Adjustment of biaxial strain in the (001) plane to reach a set volume per atom for Ba2TlCuO5 (P4/mmm)

The aim was to find the biaxial strain in the (001) plane at which the volume per atom of Ba2TlCuO5 (P4/mmm) reached 16.561 Å³, within 0.030 Å³. This was determined by calculations with MACE-MPA-0 in MACE. The available settings were limited to 0, +1, +2 and +3 %, and no runs were made at other values.

The run at 0 % came first and gave 16.113 Å³. The value so far was too low. Since stretching a crystal usually gives it more volume, the next run used +1 %, which gave 16.290 Å³.

A linear estimate from the last two runs gave about +2.5 %, and the calculation was therefore made at +3 %, the nearest setting, yielding 16.625 Å³. Next came +2 %, between +1 % and +3 %, whose results lay on either side of the target. It gave 16.463 Å³. +2 % and +3 % were neighbouring settings, and the target of 16.561 Å³ lay between their results, but neither result was within the tolerance. The closer one came from +3 %, with 16.625 Å³. A straight line between the two results reached 16.561 Å³ at about +2.6 %.

The runs described above are listed below in the order in which they were made.

| strain (%) | volume per atom (Å³) |
|---|---|
| 0 | 16.113 |
| 1 | 16.290 |
| 3 | 16.625 |
| 2 | 16.463 |